At which share of Se replaced by S does the lattice parameter a of AlAgSe2 (I-42d) come to 5.9576 Å, within 0.0100 Å? Calculations with rMS-RPBEl, carried out in VASP 6.6.1, are used to answer this. Only the settings 0, 25, 50, 75 and 100 % are available for the runs.

The initial calculation at 0 % yields 6.0166 Å. The first run, at the extreme setting, gave a value that was too high, which leaves only one direction open. The run at 50 % comes next and yields 5.8866 Å. Taking the last two runs and assuming a straight line, the target is expected near 23 %. The nearest possible setting is 25 %, and it gives 5.9506 Å. The target is thus met within the tolerance, and the search concludes after three runs.